The goal is a minimum direct gap of 4.946 eV for NaHO (P2_1/m), within 0.006 eV. We change the strain along [001] under uniaxial stress and calculate the minimum direct gap with HSE06@PBE, using GPAW. We did not relax the structures with the same method. The relaxation was done before, with PBEsol. The available settings are -2.4, -1.2, 0, +1.2 and +2.4 %. No other values can be used.

Run 1 is at 0 %. We get 4.859 eV. The value is too low. We do not yet know the direction. A second run at -2.4 % gives 4.947 eV. The result is within the tolerance. The search is done.